The biaxial strain in the (001) plane at which the band gap of PbTiO3 (P4mm) reaches 3.327 eV within 0.009 eV is sought. It is determined by G0W0@PBE calculations with ABINIT. Structures relaxed beforehand with PBEsol were used. Runs are restricted to -3.6, -2.4, -1.2 and 0 %, and no other settings can be used.

Starting at 0 %, the result is 3.235 eV.
A result below the target was obtained at the very first setting, which lay at one end of the range. Only one direction was therefore left open, and -1.2 % was run next, giving 3.325 eV.
With this, 3.327 eV is matched within the tolerance after two runs, and the search is closed.